At which strain along [100] under uniaxial stress does the minimum direct gap of SiGeO4 (Cmmm) come to 2.611 eV, to within 0.009 eV? Calculations with PBE in VASP 6.6.1 are used to find out. Permitted settings for the runs: -2, -1, 0, +1 and +2 %.

Run 1 at 0 % gives 2.696 eV. As the value is too high and one run gives no direction, a second calculation is performed at +1 %, with the result 2.650 eV. A straight line through the last two points meets the target at about +1.8 %, so the next run is at +2 %, the nearest available setting. It gives 2.608 eV. This meets the target of 2.611 eV within the tolerance, and the search stops here.